# Finding the strain along [010] under uniaxial stress that gives SrSnO3 (Imma) the wanted mean nearest-neighbour distance

Using HSE06 in VASP, we search for the strain along [010] under uniaxial stress that gives SrSnO3 (Imma) a mean nearest-neighbour distance of 2.149 Å, within 0.001 Å. Calculations were possible only at 0, +1.2, +2.4 and +3.6 %.

The search begins at 0 %, with a result of 2.144 Å.

The value so far is too low. Since stretching a crystal usually moves its atoms apart, the next setting should lie on the side that corrects this, so we try +2.4 %, which gives 2.149 Å.

With this result inside the tolerance, we can stop the search.